For ZrCl4 (P2/c), the aim is to find the pressure at which the volume per atom comes to 21.18 Å³ within 0.30 Å³. Calculations with PET-MAD-S 1.6+D3(BJ), carried out in UPET 0.3.1, settle the matter. At our disposal are runs at the settings 0, 2, 4 and 8 GPa and at no others, and it is within this set that the answer has to be found.

Starting at 0 GPa, one obtains 27.37 Å³. It is known that pressure lowers the volume per atom. With the current value too high, this fixes the side on which the search must continue, and the run with 4 GPa returned 23.16 Å³.

The direction was right but the step too small, so the next run is made further on, at 8 GPa, and gives 21.39 Å³. The value is within the tolerance, so the search stops at this point.